We have 14 crystals of two elements, and we want the one whose volume per atom comes to 19.5 Å³, give or take 0.7 Å³. Each candidate gets its own PBE+rVV10 calculation in VASP. To guide the choice we have the mean atomic mass for all candidates, as listed here.

| candidate | structure | mean atomic mass (u) |
|---|---|---|
| MoSe2 | P6_3/mmc | 84.6 |
| SiC | zinc blende | 20.0 |
| AlCl | rock salt | 31.2 |
| ScF3 | ReO3 type | 25.5 |
| TaS2 | P6_3/mmc | 81.7 |
| Li2Se | antifluorite | 31.0 |
| LaTe | rock salt | 133.3 |
| TiSi2 | Fddd | 34.7 |
| Mg3Sb2 | P-3m1 | 63.3 |
| InAs | zinc blende | 94.9 |
| FeI2 | CdI2 type | 103.2 |
| ZnCu | CsCl type | 64.5 |
| TmS | rock salt | 100.5 |
| CdS | wurtzite | 72.2 |

Earlier results for crystals of two elements show that those with a higher mean atomic mass mostly have a larger volume per atom, and we use this to guide the choice.

Starting with MoSe2, the volume per atom is 20.8 Å³. The result exceeds the target, so a lower mean atomic mass is needed. TaS2 has 81.7 u and gives 19.6 Å³. This is the crystal we were looking for, so the search ends here.